The target is a maximum zone-centre phonon frequency without LO shift of 336.6 cm⁻¹, with a tolerance of 9.0 cm⁻¹. There are 12 crystals of space group Pmm2 that contain phosphorus to choose from. We calculate them one at a time, with GFN1-xTB in tblite. For each candidate, the bulk modulus has been calculated before. These values are collected below.

| candidate | bulk modulus (GPa) |
|---|---|
| AlGa3SbP3 | 67 |
| Al7GaAs4P4 | 68 |
| Al3BAsP3 | 85 |
| Al5InP6 | 70 |
| Al4AsP3 | 70 |
| In6AsP5 | 65 |
| Al2InAuP4 | 74 |
| Al3BAs2P2 | 84 |
| In3As2P | 58 |
| Al3Ga3P5N | 72 |
| B3AsP2 | 159 |
| Al3Ga3AsP5 | 60 |

Earlier work on crystals of space group Pmm2 that contain phosphorus gives us a hint. If the bulk modulus is higher, the maximum zone-centre phonon frequency without LO shift is mostly higher as well. We follow this hint when choosing.

Our first choice is Al3BAs2P2. For it we obtain 563.9 cm⁻¹.

The value lies above the target. The next candidate should have a lower bulk modulus. In3As2P has 58 GPa, and it gives 335.9 cm⁻¹.

This crystal fits. The search is over.